Search among crystals of space group R3m that contain tungsten for a given formation energy

Goal: find which of 9 crystals of space group R3m that contain tungsten has a formation energy of -0.17 eV/atom, within 0.04 eV/atom. The formation energy is calculated for one candidate at a time with PBEsol in SIESTA 5.4.2.

Each candidate is listed with its mean atomic mass, which is already known.

\begin{tabular}{lr}
\hline
candidate & mean atomic mass (u) \\
\hline
Nb3Co7W3 & 96 \\
AlWMo3S8 & 58 \\
AlW3MoS8 & 72 \\
HfNb3WC5 & 70 \\
TaWN & 126 \\
Nb2W2Mo3 & 120 \\
TaWCN & 98 \\
Co7W3Mo3 & 96 \\
ZrTa4W3C8 & 91 \\
\hline
\end{tabular}

In crystals of space group R3m that contain tungsten, mean atomic mass is a useful guide, since earlier results mostly pair a higher mean atomic mass with a higher formation energy. The search begins with ZrTa4W3C8, whose formation energy is -0.43 eV/atom. To raise the result, the next crystal has a higher mean atomic mass: Nb3Co7W3, at 96 u. Its calculation gives -0.15 eV/atom. This is the crystal sought, and the search ends.